Out of 9 crystals that contain lead, which one has a formation energy of -2.7197 eV/atom, within 0.0900 eV/atom? We calculate formation energy one candidate at a time with r2SCAN+rVV10 in the unnamed plane-wave code. The table below collects the volume per atom of the candidates, as found in earlier calculations.

\begin{tabular}{lrr}
\hline
candidate & structure & volume per atom (Å³) \\
\hline
CdPbO2 & P4mm & 17.53 \\
ZrHf2Pb3O9 & Pmm2 & 14.25 \\
HfTiPb2O6 & Pmm2 & 13.41 \\
ZnPbSe2 & P3m1 & 29.21 \\
LaNbAlPbO6 & P4\_2/mmc & 12.05 \\
CdPbI4 & P3m1 & 38.84 \\
BePbS2 & I4/mcm & 19.05 \\
Pb3TeS2 & Cmcm & 29.05 \\
CdPbSe2 & P4mm & 27.65 \\
\hline
\end{tabular}

For crystals that contain lead, a larger volume per atom has mostly gone with a higher formation energy in earlier results, so that's a useful guide here.

We start with CdPbI4, and its formation energy comes out at -0.9821 eV/atom. Too high. Next is CdPbSe2, whose volume per atom is smaller at 27.65 Å³, and it gives -0.4225 eV/atom. So CdPbSe2 took us further from the target, even though volume per atom said otherwise. Volume per atom is only a rough guide, and the search continues. Since the result is above the target, we pick LaNbAlPbO6 with its smaller volume per atom of 12.05 Å³. That gives -2.8558 eV/atom. A linear estimate from the last two runs points to a volume per atom of around 12.92 Å³. So next is HfTiPb2O6, at 13.41 Å³, and the result is -2.7013 eV/atom. So this is the crystal we were looking for.